For Mn2Co4GeSb (R-3m), we vary the biaxial strain in the (0001) plane until the maximum atomic spin moment matches 2.913 μB within 0.010 μB. All runs use LDA in VASP. The available settings are limited to -3, -2, -1 and 0 %.

A first run at 0 % gives a value of 3.049 μB. Since the first run starts from the edge of the range and gives too high a value, the search can only move one way. The run with -2 % follows and gives 2.949 μB.

A linear estimate from the last two runs places the target near -2.7 %. We run the closest available setting, -3 %, and obtain 2.883 μB. Between -3 % and -2 %, two adjacent settings, the result passes the target of 2.913 μB, but neither run lands within the tolerance. We report -3 % as the closest, with 2.883 μB. Linear interpolation places the target at about -2.5 %.